We have 13 crystals of three elements. We look for one with a mean nearest-neighbour distance of 2.40 Å, within 0.03 Å. Each candidate is calculated separately with LDA, using CP2K 2026.2. The mean atomic mass is known in advance for each crystal. Here are the values.

```
candidate  structure  mean atomic mass (u)
AgGaS2           R3m                  60.4
SnPb2S3         Immm                 104.9
MgCd2S3         Imm2                  57.6
ScAl3N4        P-43m                  22.7
AlTlS2      P6_3/mmc                  73.9
AlInS3           R3c                  47.6
MgZn2O3        I-4m2                  33.8
ZnCuO2          P4mm                  40.2
Ge2CO6            C2                  28.1
SiGe2Pb           Cm                  95.1
Ga3Sb2As        P3m1                  87.9
InSb3S6          R3m                  67.2
TiTeSe          P3m1                  84.8
```

For crystals of three elements, earlier results link the two properties: a higher mean atomic mass mostly comes with a larger mean nearest-neighbour distance. This tells us which candidate to try. The search begins with SnPb2S3, which gives 2.87 Å. We are too high. A crystal with a lower mean atomic mass should help. AlTlS2 has 73.9 u and gives 2.59 Å. A linear estimate from the last two results gives a mean atomic mass of about 52.9 u. Among the crystals left, MgCd2S3 is nearest, at 57.6 u. There we get 2.46 Å. By a linear estimate, the target needs a mean atomic mass of about 50.1 u. The nearest crystal left is AlInS3, with 47.6 u. Its value is 2.40 Å. The search ends here, since this crystal is the one we looked for.